**Finding the pressure that gives LiCu2Si (Heusler) the wanted mean nearest-neighbour distance**

The aim is to locate the pressure for which LiCu2Si (Heusler) has a mean nearest-neighbour distance of 2.3547 Å, accurate to 0.0050 Å, and Quantum ESPRESSO 7.5 calculations at the LDA level serve this purpose. It should be kept in mind that the available settings are limited to 0, 5, 10, 15 and 20 GPa.

A calculation at 0 GPa provides the starting value of 2.4261 Å. The result so far was too high, and since pressure usually brings the atoms closer together, the next run used 10 GPa, which gave 2.3767 Å.

A straight line through the last two runs reaches the target at about 14.5 GPa, and the nearest available setting, 15 GPa, gives 2.3544 Å. The result is therefore close enough to the target, and the search concluded after three runs.